The question is which of 10 crystals that contain carbon has a band gap of 1.20 eV, within 0.30 eV. I calculated candidates one at a time using HSEsol in VASP. I used structures that had already been relaxed with PBE. The candidates, with their known mean atomic mass:

```
candidate,structure,mean atomic mass (u)
CO2,P4_12_12,14.7
K2CO3,C2/c,23.0
KYC4,C2/m,29.3
SiCO4,P2_1,17.3
SiSnC2,R3m,42.7
Si2CO6,C222,18.2
TiSi2C3,I-4m2,23.3
Cs4PbTeC,R3m,125.5
Si2GeC3,P6_3mc,27.5
HfSiC2,Pm,57.6
```

In earlier results for crystals that contain carbon, the band gap is mostly smaller when the mean atomic mass is higher. This trend guides the choice.

1. I started with TiSi2C3, which gives 1.58 eV.
2. Above the target, so I went to a higher mean atomic mass. KYC4 (29.3 u) gives 3.42 eV.
3. KYC4 broke the rule of thumb, moving away from the target, so mean atomic mass is only a rough guide. The search continued. Since the result is above the target, I picked HfSiC2, with a higher mean atomic mass of 57.6 u. Its result is 1.00 eV.

That matches the target of 1.20 eV within the tolerance, so this crystal is the one, found after three runs.